Target: an electron affinity of 3.162 eV ± 0.030 eV for SnO (Pmn2_1). The setting varied is number of layers, and each run is an LDA calculation in Quantum ESPRESSO. Structures were taken as relaxed with PBE+D3(BJ) prior to the calculations reported here. The available settings are limited to 1, 2, 3 and 4 layers.

A first calculation at 2 layers returns 3.428 eV. As the result exceeds the target and one run cannot indicate the way to go, a further calculation is done at 1 layer, with a result of 3.145 eV. This is within the tolerance of the target, so the search ends here.